## Finding the share of Zr replaced by W at which ZrSi (Pnma) reaches a target lattice parameter c

For ZrSi (Pnma), the share of Zr replaced by W is sought at which the lattice parameter c equals 5.33 Å to within 0.01 Å. The runs use SevenNet-l3i5 in SevenNet. Calculations can be done at 0, 6.25, 12.5 and 25 % and at no other setting.

The first run, at 25 %, gives 5.18 Å. A value that is too low at the outermost setting leaves a single direction open. The search therefore continues with 12.5 % and obtains 5.25 Å. The last change went the right way without reaching the target. Continuing to 0 % gives 5.33 Å. This is within the tolerance, and the search ends.